At which strain along [0001] under uniaxial stress does the elastic constant C44 of AlIn2N3 (P-3m1) come to 125.76 GPa? The tolerance is 2.00 GPa. Runs are done with PBEsol in Quantum ESPRESSO. The choice is limited to -2.4, -1.2, 0, +1.2 and +2.4 %. Runs at other settings are not possible.

Run 1, at 0 %: 111.19 GPa.

The value lies below the target. A second run at -2.4 % should show the direction. It gives 126.24 GPa.

The target was 125.76 GPa. This result is within the tolerance. No further runs are needed.

By interpolation, the setting for exactly 125.76 GPa is about -2.32 %.